We sought, among 11 crystals that contain phosphorus, one with an effective hole mass of 0.35 mₑ, within 0.01 mₑ. The effective hole mass was calculated for one candidate at a time, using optB86b-vdW in VASP.

Values of the band gap from earlier calculations are available for all candidates and are collected in the table below.

```
candidate     structure  band gap (eV)
InP         zinc blende           0.46
GaBPN             P-6m2           0.88
Li6AsP            P-6m2           0.65
AlGaSbP          P222_1           0.37
AlBPN             P-6m2           0.83
B2PN              P-6m2           0.50
MgSiAsP      I2_12_12_1           1.24
B4AsP3               Cm           1.07
Al6SbAs3P2         P3m1           0.49
AlBSbP             P3m1           0.67
Be2SiSnP4           I-4           0.86
```

Among crystals that contain phosphorus, a larger band gap has mostly gone with a larger effective hole mass in earlier results. The search was guided by this relation.

The first candidate, B2PN, gives an effective hole mass of 0.12 mₑ. With the value below the target, we turned to B4AsP3, whose band gap is larger at 1.07 eV, giving 0.35 mₑ. No other candidates were needed, because this crystal meets the target of 0.35 mₑ within the tolerance.